### Matching a target band gap of Y2Tl2S3O (Pm) through adjustment of the biaxial strain in the (001) plane

Calculations with PBE in Quantum ESPRESSO are used to find the biaxial strain in the (001) plane at which the band gap of Y2Tl2S3O (Pm) matches 1.267 eV, with a tolerance of 0.007 eV. Structural relaxation had been carried out beforehand with PBEsol, and the resulting structures were used without further change. Runs were possible at -2, -1, 0, +1 and +2 % only, and the discussion below is confined to these settings.

At 0 %, the initial calculation yields a value of 1.334 eV.

This value is above the target, and a single run does not reveal in which direction the setting should change. A second calculation is therefore made at +1 %, giving 1.367 eV.

Linear estimation from the two latest runs suggests a setting of about -2.0 %. The nearest available choice, -2 %, is calculated next and yields 1.264 eV.

The deviation from the target is within the tolerance. The search is accordingly complete after three runs.